Setting the in-plane stress of CoPtIrRuSi8 (Pmm2) by adjustment of biaxial strain in the (001) plane

At which biaxial strain in the (001) plane does the in-plane stress of CoPtIrRuSi8 (Pmm2) come to -1.97 GPa, within 0.40 GPa? Calculations with PBEsol, performed in the unnamed code, are used to answer this. Calculations are available only at the following settings: -2.4, -1.2, +1.2 and +2.4 %.

The starting point is +2.4 %. The result there is 5.98 GPa. With the result too high, the next setting is chosen on the side indicated by physics: more stretching needs more tensile stress. The run at -1.2 % returns -0.80 GPa.

The change was in the correct direction but insufficient, so the search continues further to -2.4 %, where the value is -2.20 GPa. This is within the tolerance of the target, and the search ends. If interpolated between the runs, exactly -1.97 GPa would correspond to approximately -2.20 %.